Runs with PBEsol in VASP 6.6.1 are used to locate the thickness of a film with (001) faces at which the work function of NbB (Cmcm) equals 3.503 eV, within 0.006 eV. All structures had been relaxed with PBE prior to the calculations. Only the following settings are open for runs: 4.8, 6.3, 7.9 and 9.5 Å.

Run 1, at 4.8 Å, gives 3.747 eV. The starting setting was the end of the available range, and its value was too high. The search can move in one direction only. Next: 6.3 Å, giving 3.613 eV. Not yet far enough. Continuing in the same direction to 7.9 Å gives 3.499 eV. That meets the target 3.503 eV within tolerance. Search stopped after three runs.